Which of 10 crystals that contain tantalum has an effective electron mass of 0.379 mₑ, within 0.050 mₑ, is determined by calculating the effective electron mass for one candidate at a time with r2SCAN in VASP 6.6.1.

For each candidate, the band gap has been obtained in earlier calculations. The values are as follows.

| candidate | band gap (eV) |
|---|---|
| Ta4Fe4Bi3Sb (P-43m) | 1.12 |
| TaAgO3 (R-3c) | 2.24 |
| ScTa2InO8 (P2) | 4.18 |
| YTaNi2Sn2 (R3m) | 0.42 |
| BaLi2Ta2O7 (I4/mmm) | 2.68 |
| LaScTaNbO8 (P2) | 4.02 |
| TaFeBi (half-Heusler) | 1.18 |
| LuTaO4 (C2/m) | 4.27 |
| YTaO4 (P2/c) | 4.53 |
| TaIrSi (half-Heusler) | 1.02 |

A trend is known from earlier results for crystals that contain tantalum: a larger band gap mostly goes with a larger effective electron mass. It is applied here to guide the choice.

1. The first candidate is YTaO4, with a calculated effective electron mass of 1.743 mₑ.
2. A smaller band gap is sought because the last value is too high. The candidate TaFeBi (1.18 eV) is taken and gives 0.384 mₑ.

The crystal sought is thereby found, and no further candidates are examined.